The task is to find the pressure at which the lattice parameter a of PbTiO3 (cubic perovskite) reaches 3.922 Å, within 0.004 Å, using PET-MAD-S 1.6+D3(BJ) calculations in UPET 0.3.1. The available settings were limited to 0, 4, 8 and 12 GPa.

The first run, at 8 GPa, gives 3.868 Å. The value so far is too low. Since pressure usually shortens the lattice parameters, the next setting is 4 GPa, which gives 3.893 Å.

The last two runs, joined by a straight line, point to about −0.6 GPa. The run is made at 0 GPa, the nearest available setting, with a result of 3.921 Å. With this value inside the tolerance, the search stops after three runs.